A search among crystals of space group C2/m that contain gallium for a prescribed formation energy

Which of 10 crystals of space group C2/m that contain gallium has a formation energy of -0.30 eV/atom, within 0.06 eV/atom? The candidates are calculated one by one with PBEsol in VASP 6.6.1.

Earlier calculations provide the mean nearest-neighbour distance for each candidate, as given in the following table.

| candidate | mean nearest-neighbour distance (Å) |
|---|---|
| LaSc6GaN8 | 2.1521 |
| GaIn3N4 | 2.1935 |
| Al10GaInN12 | 1.9983 |
| GaInSiO4 | 1.8578 |
| ScAl6GaN8 | 2.0116 |
| TaGaO4 | 1.8932 |
| LaGa2Ag3O6 | 2.0600 |
| Y6Sc4GaInN12 | 2.2538 |
| AlGaSe3 | 2.4282 |
| NbVGa6 | 2.6195 |

Among crystals of space group C2/m that contain gallium, a larger mean nearest-neighbour distance has mostly gone with a higher formation energy in earlier results, and the search makes use of this.

Starting with LaGa2Ag3O6, the calculation gives a formation energy of -1.55 eV/atom.

This is too low, so a crystal with a larger mean nearest-neighbour distance is taken next: AlGaSe3, whose mean nearest-neighbour distance is 2.4282 Å. It gives -0.57 eV/atom.

A straight line through the last two results puts the target at a mean nearest-neighbour distance of about 2.5296 Å. Of those left, NbVGa6 comes nearest (2.6195 Å), and it gives -0.29 eV/atom.

This crystal is therefore the one sought, and the search ends.